Calculations with PET-MAD-S 1.6+D3(BJ), carried out in UPET 0.3.1, are used to find the biaxial strain in the (001) plane at which TeH2O3 (P1) has a volume per atom of 10.625 Å³, to within 0.020 Å³. At settings other than -3.6, -2.4, -1.2 and 0 %, no runs could be done.

The search begins at 0 %, where the result is 10.816 Å³. It is known that stretching a crystal usually gives it more volume. With the current value too high, the search therefore moves to -1.2 %, where the result is 10.628 Å³. This lies within the tolerance, and the search ends after two runs.